**Finding the strain along [111] under uniaxial stress that gives ZrW2 (cubic Laves) a chosen density**

Sought: the strain along [111] under uniaxial stress at which ZrW2 (cubic Laves) has a density of 13.47 g/cm³, within 0.01 g/cm³. Calculations with PW91 in SIESTA. The available settings are limited to -1.2, 0, +1.2 and +2.4 %.

First run at 0 % gives 13.53 g/cm³. Current value: too high. Because stretching a crystal usually lowers its density, the search moves to +2.4 % and obtains 13.41 g/cm³. A straight line through the last two runs reaches the target at about +1.2 %. The nearest available setting, +1.2 %, gives 13.47 g/cm³. The search is complete after three runs, as this result lies within tolerance.